Out of 9 crystals of space group I4/mmm, we look for one with a Debye temperature of 299.34 K, within 30.00 K, and compute the Debye temperature one candidate at a time with PBE in Quantum ESPRESSO. From earlier calculations we already have the volume per atom of each candidate, and we put them in a table.

| candidate | volume per atom (Å³) |
|---|---|
| Pb3SeS2 | 28.1 |
| Sc2AlN3 | 10.6 |
| Li4AgCl5 | 18.7 |
| ZrH2 | 9.2 |
| Sc4AlN5 | 11.0 |
| Na4BrCl3 | 24.3 |
| Sc2InN3 | 12.0 |
| TiH2 | 7.2 |
| Sc2GaN3 | 11.0 |

Here the volume per atom helps us. For crystals of space group I4/mmm, earlier results show that a larger volume per atom mostly means a lower Debye temperature, so we pick candidates accordingly.

First up is Sc2InN3. It comes out at 668.20 K. The result is above the target, so we go for a larger volume per atom. With Na4BrCl3, at 24.3 Å³, we get 269.67 K. That is the one we want, so we stop the search after two runs.